This search covers 11 crystals that contain magnesium and targets a formation energy of -1.92 eV/atom within 0.06 eV/atom. The formation energy is calculated for each candidate in turn, with PBE+D3 in SIESTA.

We start from the volume per atom of the candidates, as found in earlier calculations.

| candidate | structure | volume per atom (Å³) |
|---|---|---|
| Mg2Cd3HgTe6 | C2 | 34.004 |
| MgCdHgTe3 | C222 | 33.961 |
| Mg5Te4Se | R3m | 32.244 |
| Mg2CdHg3Te6 | C2 | 33.922 |
| MgHgSe2 | P3m1 | 27.567 |
| MgHgS2 | R3m | 24.379 |
| Mg3Zn4O7 | R3m | 12.197 |
| Mg4TeS3 | Pm | 25.237 |
| Rb2CaMgF6 | Fm-3m | 15.982 |
| MgZnCdO3 | Cm | 13.515 |
| Mg2Zn3CdO6 | Cm | 12.844 |

For crystals that contain magnesium, earlier results suggest that the formation energy is mostly higher where the volume per atom is larger, and the search follows this trend. Starting with MgHgS2, we obtain a formation energy of -0.95 eV/atom. To bring the value down, the search moves to a smaller volume per atom and takes MgZnCdO3 (13.515 Å³), which gives -1.85 eV/atom. Fitting a straight line to the last two results gives a volume per atom near 12.670 Å³. Running Mg2Zn3CdO6, at 12.844 Å³, yields -1.92 eV/atom. This is the crystal we were after, which completes the search.